Which of 10 crystals that contain tantalum has an effective electron mass of 0.9 mₑ, within 0.1 mₑ? I calculate the effective electron mass with mBJ in VASP, one candidate at a time. The geometries used here had been relaxed with PBEsol in advance. The minimum direct gap of each candidate is known from earlier calculations and is listed below.

| candidate | structure | minimum direct gap (eV) |
|---|---|---|
| TaAlO4 | P2_1 | 4.37 |
| TaAlGe2O6 | Fm-3m | 2.89 |
| YTaGe2O6 | Fm-3m | 2.22 |
| LuTaGe2O6 | Fm-3m | 2.38 |
| Ta2O5 | Pbam | 4.26 |
| LuYTa2O8 | P2 | 5.59 |
| TaNbAg2O6 | Amm2 | 2.41 |
| Li2TaSbO6 | R3 | 4.70 |
| TaInO4 | P2/c | 5.41 |
| Li2TaNbO6 | P4/m | 3.43 |

For crystals that contain tantalum, a larger minimum direct gap has mostly gone with a larger effective electron mass in earlier results, and this guided my choice.

Starting with Li2TaNbO6, I obtain an effective electron mass of 0.6 mₑ.

That is too low, so I take a crystal with a larger minimum direct gap next: Ta2O5, with 4.26 eV. It gives 0.8 mₑ.

It matches the target of 0.9 mₑ, so the search ends with this crystal.